# Finding a crystal with a given electron affinity among films with (110) faces

Which of 10 films with (110) faces has an electron affinity of 4.155 eV, within 0.100 eV? We calculated the electron affinity one candidate at a time with RPBE in PySCF 2.15.1. The crystal structures had been relaxed beforehand with PBEsol.

From earlier calculations, the candidates have the following values of band gap.

```
candidate,crystal structure,film,band gap (eV)
Cs3I2Br(110),P4/mmm,9.4 Å,3.7
In2SbP(110),–,"8 Å, Sb at the surface",0.6
LiI(110),rock salt,10.5 Å,3.6
LiAgCl2(110),P4/mmm,10.7 Å,1.6
InP(110),–,"8 Å, P at the surface",1.4
Zn2TeSe(110),–,"8 Å, Te at the surface",1.9
EuS(110),rock salt,4.0 Å,1.2
ZnSe(110),–,"8 Å, Se at the surface",2.2
AlSb(110),zinc blende,13.1 Å,0.7
CdSe(110),zinc blende,12.9 Å,1.4
```

In earlier results for films with (110) faces, the electron affinity was mostly smaller where the band gap was larger. The search uses this as a guide. The first candidate is LiAgCl2(110), whose electron affinity comes out as 3.440 eV. Too low, so a smaller band gap was needed next. AlSb(110), with a band gap of 0.7 eV, yields 4.179 eV. The result falls within the tolerance, so this is the crystal the search was looking for.